This entry records a search for the biaxial strain in the (0001) plane at which MgSnO3 (R3m) has a mean nearest-neighbour distance of 2.047 Å, to within 0.003 Å. All runs use rev-vdW-DF2 in VASP 6.6.1. The accessible settings are limited to -2, -1, 0, +1 and +2 %, and the answer is therefore confined to these values.

At 0 %, the result was 2.032 Å.

The present result is too low, and because stretching a crystal usually moves its atoms apart, the appropriate side of the range is clear. The next run, at +2 %, returned 2.059 Å.

According to a linear estimate based on the last two runs, the target lies at about +1.1 %. The nearest possible setting is +1 %, and it gave 2.046 Å.

The target is thus met within the tolerance, and the search concludes.